**The volume per atom of TiAl (P4/mmm) as a function of biaxial strain in the plane normal to [001]: locating a target value**

The question is at which biaxial strain in the plane normal to [001] the volume per atom of TiAl (P4/mmm) reaches 16.56 Å³, within 0.04 Å³. We answer it with PBE calculations in the unnamed plane-wave code. Each run must use one of the settings -2.5, -1.5, 0, +1 and +2 %. Other settings are not available.

At 0 %, the first calculation gives 16.25 Å³.

Known from physics: stretching a crystal usually gives it more volume. With the current value too low, the search moves to +2 % and obtains 16.54 Å³.

That is close enough to the target, and no further run is needed.